At what biaxial strain in the (0001) plane does the volume per atom of W4Se3S5 (P3m1) come to 17.49 Å³, within 0.02 Å³? To find out, we ran GFN1-xTB calculations in tblite at several settings. Runs are only possible at the following settings: -1.5, -1, -0.5 and 0 %.

Starting from 0 %, the result is 17.64 Å³.
Our current value is too high. Physics points the way here: stretching a crystal usually gives it more volume. Following that, we moved to -0.5 % and obtained 17.49 Å³.
That is close enough to the target of 17.49 Å³, and no further runs are needed.